**Finding a wanted shear modulus among crystals of space group P-3m1 that contain fluorine**

The task is to identify, from 10 crystals of space group P-3m1 that contain fluorine, a crystal whose shear modulus equals 42.70 GPa within 2.00 GPa. I proceed candidate by candidate, calculating the shear modulus with PBEsol in VASP. For each candidate I already have the formation energy from previous calculations, which the following table lists.

```
candidate  formation energy (eV/atom)
Cs2NaF3                        −2.600
K2GeF6                         −2.782
AlIn2F9                        −2.842
Ba2SrF6                        −3.890
Al2GaF9                        −3.251
Rb2GeF6                        −2.788
Al2InF9                        −3.199
AlGa2F9                        −2.927
SrCa2F6                        −3.954
Lu2YF9                         −4.155
```

Among crystals of space group P-3m1 that contain fluorine, a higher formation energy has mostly gone together with a lower shear modulus in earlier results, and I let this guide my choice.

I began with AlGa2F9, for which the shear modulus comes out as 63.66 GPa.

As the value is too high, I went on to Cs2NaF3, whose formation energy of −2.600 eV/atom is higher. The calculation gives 9.59 GPa.

A linear estimate from the last two results places the target near a formation energy of −2.800 eV/atom. The closest remaining candidate is Rb2GeF6 (−2.788 eV/atom), which gives 12.70 GPa.

Since the value falls short of the target, the next candidate should have a lower formation energy. I chose AlIn2F9 (−2.842 eV/atom) and obtained 42.93 GPa.

I stop here, since this crystal meets the target of 42.70 GPa.